Screening crystals that contain silicon by density

The aim is to find, among 13 crystals that contain silicon, a crystal whose density is 4.2 g/cm³ within 0.3 g/cm³. We use PBE+rVV10L in VASP 6.6.1 and calculate one candidate at a time. The mean atomic mass is already known for every candidate and is listed below.

| candidate | mean atomic mass (u) |
|---|---|
| TaW2Si6 (Fmmm) | 80 |
| TiSi (Cmmm) | 38 |
| Zr2SiPb (Pmn2_1) | 104 |
| SiC (P6_3mc) | 20 |
| CaAlSi (P-6m2) | 32 |
| Co4Si3Ge (R3) | 49 |
| Si5Sn (P3m1) | 43 |
| VWSi (half-Heusler) | 88 |
| VCoSi (half-Heusler) | 46 |
| CoIrSi2 (Pmn2_1) | 77 |
| Si5GeN8 (F-43m) | 23 |
| Ni3PdSi2Ge2 (Pm) | 60 |
| SiC (zinc blende) | 20 |

Among crystals that contain silicon, a higher mean atomic mass has in earlier results mostly gone with a higher density, and we use this to pick the next candidate.

For Co4Si3Ge, the first candidate, the density is 7.3 g/cm³.

The result is above the target. Next is SiC (P6_3mc), with a lower mean atomic mass of 20 u, which gives 3.2 g/cm³.

A straight line through the last two results puts the target at a mean atomic mass of about 27 u. Of the crystals left, Si5GeN8 comes nearest, at 23 u, and gives 4.5 g/cm³.

This is the crystal we were after, which ends the search after three runs.